Finding the biaxial strain in the (0001) plane that gives MoSeS (P6_3mc) a chosen band gap

We look for the biaxial strain in the (0001) plane that gives MoSeS (P6_3mc) a band gap of 0.761 eV, within 0.005 eV, using r2SCAN calculations in VASP. These calculations start from structures that had already been relaxed with PBE+D3(BJ). The available runs cover 0, +0.8, +1.6 and +2.4 % and nothing in between.

The search opens at 0 %, where the result is 0.784 eV.

The search began at one boundary of the settings, where the value proved too high. Moving to the only side left, it tries +0.8 % and finds 0.763 eV. This result falls inside the tolerance, and the search stops here.